### Lattice parameter a across crystals of space group Pc that contain tin: a search for a target value

The target is a lattice parameter a of 6.45 Å, with a tolerance of 0.06 Å. We compute candidates from 10 crystals of space group Pc that contain tin one after the other, using r2SCAN in the unnamed plane-wave code.

For each candidate we already know the mean atomic mass, given below:

```
candidate,mean atomic mass (u)
La2ZnCu2Sn,98
La2ZnPd2Sn,112
ZrSnO4,46
Mg2SiSnN4,31
Si3Ge3Sn2,67
La2ZnAg2Sn,113
Cd2Sn2AsP3,79
GeSnO4,43
SnSiO4,35
Mg2GeSnN4,37
```

Earlier results indicate that, among crystals of space group Pc that contain tin, the lattice parameter a is mostly larger when the mean atomic mass is higher. We let this guide the search.

1. We begin with ZrSnO4 and find 5.16 Å.
2. This is too low, so we take a crystal with a higher mean atomic mass next: La2ZnCu2Sn, whose mean atomic mass is 98 u. It gives 6.43 Å.

This crystal matches the target of 6.45 Å, and the search stops after two runs.